### Candidates among point defects in crystals that contain arsenic for a required change in volume per atom

Which of 11 point defects in crystals that contain arsenic has a change in volume per atom of 1.497 %, within 0.080 %? The change in volume per atom is calculated with PET-OMat-S in UPET 0.3.1, one candidate at a time.

Earlier calculations have given the distance to the site's neighbours for every candidate. These values are collected below.

| candidate | crystal structure | defect | mean distance to neighbours (Å) |
|---|---|---|---|
| AlGa2As2P | P3m1 | Se-doped, cell of 24 atoms | 2.58 |
| GaAs | I-4m2 | Er-doped, +3% biaxial strain in the (001) plane, cell of 32 atoms | 2.73 |
| Al2Ga2InAs5 | R3m | Sn-doped, cell of 30 atoms | 2.66 |
| Al4GaSbAs4 | R3m | Ge-doped, cell of 30 atoms | 2.45 |
| B2AsN | C2/m | 25% O, +3% biaxial strain in the (010) plane | 1.58 |
| Ga7Sb6As | R3m | P-doped, cell of 42 atoms | 2.45 |
| MgGeAs2 | I-42d | Cu-doped, cell of 40 atoms | 2.37 |
| VInCd2As4 | I-4 | Tl-doped, cell of 32 atoms | 2.77 |
| Al3As2P | Cm | Mg-doped, cell of 36 atoms | 2.56 |
| Ga2In5As5P2 | R3m | Pb-doped, cell of 56 atoms | 2.72 |
| ZnSnAs2 | R3m | Te-doped, cell of 28 atoms | 2.76 |

In earlier results for point defects in crystals that contain arsenic, the distance to the site's neighbours and the change in volume per atom mostly rise together: a larger distance to the site's neighbours is accompanied by a larger change in volume per atom. The choice of candidates follows this trend. The search is begun with Te-doped ZnSnAs2, for which 2.304 % is obtained. Since the result is too high, a smaller distance to the site's neighbours is required. The candidate Mg-doped Al3As2P (2.56 Å) gives 1.141 %. The value falls short of the target. Next, Sn-doped Al2Ga2InAs5 is chosen for its larger distance to the site's neighbours (2.66 Å), and 1.547 % is obtained. The search is ended here, since this crystal is the one sought. It was found after three runs.